A crystal of the required band gap among crystals that contain gallium

The target was a band gap of 1.03 eV, with a tolerance of 0.10 eV, and the candidates were 11 crystals that contain gallium. Each run used PW91 in GPAW 26.7.0 and covered a single candidate. We took the crystal structures as previously relaxed with PBEsol.

Before any runs were made, the mean atomic mass of every candidate was available, and the table listed it.

| candidate | structure | mean atomic mass (u) |
|---|---|---|
| AlGaBi2 | P3m1 | 129 |
| AlGa2As2N | Pm | 55 |
| GaInO3 | R3c | 47 |
| GaInP2 | Pmn2_1 | 62 |
| AlGa7As8 | P3m1 | 70 |
| YSc2Ga3N6 | Cm | 39 |
| SrLaGaO4 | I4mm | 51 |
| AlGa4P5 | I-4 | 46 |
| GaIn3BiAs3 | Amm2 | 106 |
| GaAlAs2 | F-43m | 62 |
| AlGaO3 | R3c | 29 |

For crystals that contain gallium, earlier results indicated that a higher mean atomic mass mostly went with a smaller band gap. We used this to choose among the candidates. We began with AlGa4P5 and obtained 1.63 eV. Being too high, the result led to the choice of GaInP2, a crystal with a higher mean atomic mass of 62 u, which yielded 1.04 eV. The search was finished after two runs: the value for GaInP2 came to 1.04 eV.